The task is to find, among 11 crystals of space group P6_3mc, a crystal with a maximum zone-centre phonon frequency without LO shift of 246.15 cm⁻¹, give or take 20.00 cm⁻¹. Calculations with PET-OMat-S, carried out in UPET 0.3.1, are made for one candidate after another. From earlier calculations, we know the volume per atom of each candidate. The values are collected in the table below.

| candidate | volume per atom (Å³) |
|---|---|
| ZrTiC2 | 14.359 |
| NbBC2 | 10.622 |
| La4CdS6O | 22.811 |
| ReBC | 8.755 |
| VBC2 | 9.068 |
| Cd2TeS | 31.039 |
| Ge3Sn | 27.081 |
| TaBC2 | 10.777 |
| ScTaFe4 | 13.579 |
| TiGeC2 | 12.881 |
| TaCrAlC | 13.037 |

Among crystals of space group P6_3mc, a larger volume per atom has mostly gone together with a lower maximum zone-centre phonon frequency without LO shift in earlier results, and the search uses this to decide which candidate to try. The first candidate is La4CdS6O, and its maximum zone-centre phonon frequency without LO shift comes out as 357.77 cm⁻¹. That result is too high, so a crystal with a larger volume per atom comes next: Ge3Sn, whose volume per atom is 27.081 Å³. It gives 251.90 cm⁻¹. Ge3Sn meets the target with 251.90 cm⁻¹, after two runs in all.